### Al3Ni2 (P-3m1): adjusting pressure to reach a given lattice parameter a

Using UPET 0.3.1 at the PET-MAD-S 1.6 level, we searched for the pressure giving Al3Ni2 (P-3m1) a lattice parameter a of 3.95 Å, within 0.01 Å. We can carry out calculations at 0, 2, 4 and 6 GPa, and at no other settings.

The run at 0 GPa comes out at 4.02 Å. Because pressure usually shortens the lattice parameters, a result that is too high calls for a move towards 4 GPa. That run gives 3.98 Å.

A straight line through the last two runs reaches the target at about 7.0 GPa. The nearest available setting is 6 GPa, which gives 3.96 Å. Close enough to 3.95 Å, so the search is complete.